**Target pressure of KTaO3 (cubic perovskite): search over isotropic strain**

Runs with PBE in the unnamed code determine at which isotropic strain the pressure of KTaO3 (cubic perovskite) comes to -14 GPa, within 1 GPa. Calculations can be run at +0.6, +1.2, +1.8, +2.4 and +3 % only.

The first run, at +1.8 %, gives -9 GPa. The current value is too high. It is known that compressing the lattice raises the pressure. The next setting is therefore +2.4 %, giving -11 GPa. By a straight line through the last two runs, the target lies near +3.30 %. At +3 %, the nearest available setting, the result is -14 GPa. The result is within the tolerance, and the search stops.

Each run described above appears in the following table, in chronological order.

| strain (%) | pressure (GPa) |
|---|---|
| 1.8 | -9 |
| 2.4 | -11 |
| 3 | -14 |